Calculations with PW91 in SIESTA 5.4.2 are used to find which of 11 sheets that contain selenium has a minimum direct gap of 0.940 eV to within 0.030 eV, treating one candidate at a time.

Earlier calculations provide the mean nearest-neighbour distance for every candidate. These values are given in the following table.

| candidate | mean nearest-neighbour distance (Å) |
|---|---|
| InSbTeSe2 | 2.865 |
| SbAsTeSe2 | 2.831 |
| Mg2SnSe6S | 2.565 |
| Mg2SnTeSe6 | 2.661 |
| HfSeS | 2.604 |
| PtSe2 | 2.555 |
| ZrPtSe4 | 2.600 |
| PtSnSe4 | 2.588 |
| BiSbTeSe2 | 2.951 |
| ZrSeS | 2.623 |
| SbAsTe2Se | 2.912 |

For sheets that contain selenium, the minimum direct gap is mostly smaller where the mean nearest-neighbour distance is larger, according to earlier results. This relation informs the selection. For ZrSeS, the first candidate, the result is 1.245 eV. This is above the target, so a crystal with a larger mean nearest-neighbour distance is taken next. The choice is SbAsTeSe2, whose mean nearest-neighbour distance is 2.831 Å, and it gives 0.931 eV. This satisfies the tolerance, so the crystal is the one sought. The search required two runs in total.